# Finding a crystal with a wanted Debye temperature among crystals that contain zinc

Using PET-MAD-S 1.6 in UPET 0.3.1, we will calculate the Debye temperature of 12 crystals that contain zinc one by one until we find one at 468.16 K, allowing a deviation of 10.00 K. Before starting, here is the mean atomic mass of each candidate, which is already known.

| candidate | structure | mean atomic mass (u) |
|---|---|---|
| ZnCd2Te3 | Cm | 112.17 |
| Zn5CdTe5S | P3m1 | 92.45 |
| ZnBeS2 | P3m1 | 34.63 |
| Zn5Te4Se | Cm | 91.63 |
| Zn2Cd3TeSe4 | Cm | 91.15 |
| Mg2ZnCdSe4 | Cm | 67.79 |
| ZnCdTe2 | Pmc2_1 | 108.25 |
| ZnO | wurtzite | 40.69 |
| Y2ScZn8In | Pmm2 | 71.72 |
| K6ZnTe4 | P6_3mc | 73.67 |
| ZnCdSe2 | P3m1 | 83.93 |
| ZnPtAs2 | R3m | 102.58 |

Since earlier results for crystals that contain zinc show that a higher mean atomic mass mostly comes with a lower Debye temperature, the mean atomic mass gives us a hint about where to look.

1. As a first try, Zn5Te4Se gives 235.23 K.
2. That falls short, so the next candidate is ZnBeS2, with a lower mean atomic mass of 34.63 u. Its result is 471.73 K.

This crystal matches the target, which ends the search after two runs.